There are 11 crystals that contain titanium to choose from. We want one whose formation energy is -1.0399 eV/atom, to within 0.0400 eV/atom. The formation energy is calculated for each candidate in turn, with VASP at the PBE+D3(BJ) level.

Earlier calculations cover the mean nearest-neighbour distance of each candidate. The values are collected in this table.

```
candidate	mean nearest-neighbour distance (Å)
TiIrBr6 (C2/c)	2.502
Hf2Ti2BrN4Cl3 (Pm)	2.198
Hf3TiS8 (P2/m)	2.487
TiPbCl6 (R3)	2.415
ZrHfTiTe6 (P3m1)	2.836
ZrTiPTe2 (C2/m)	2.642
Ti4TeSe6S (Pm)	2.532
TiMoTeSe3 (P3m1)	2.575
ZrTiCl8 (P-1)	2.325
TiVTe2Se2 (Pm)	2.570
TiWSe4 (P-3m1)	2.543
```

We pick candidates using earlier results for crystals that contain titanium. In that group, mean nearest-neighbour distances and formation energies mostly rise together.

The first candidate is ZrTiCl8. Its formation energy comes out as -1.7850 eV/atom. The result is below the target. The next candidate should have a larger mean nearest-neighbour distance. We take ZrTiPTe2, whose mean nearest-neighbour distance is 2.642 Å, and get -1.0321 eV/atom. This crystal meets the target of -1.0399 eV/atom within the tolerance. We stop here, after two runs.